## Choice of strain along [001] under uniaxial stress for a target volume per atom of MoO3 (P2_1/m)

We search for the strain along [001] under uniaxial stress that brings the volume per atom of MoO3 (P2_1/m) to 12.28 Å³, within 0.01 Å³, using r2SCAN+rVV10 calculations in the unnamed plane-wave code. The available settings are limited to -1.5, -0.75, 0, +0.75 and +1.5 %.

Starting at 0 %, the result is 12.35 Å³. The value so far is too high. Since stretching a crystal usually gives it more volume, the next setting is -0.75 %, which gives 12.28 Å³. This lies within the tolerance, and the search is complete.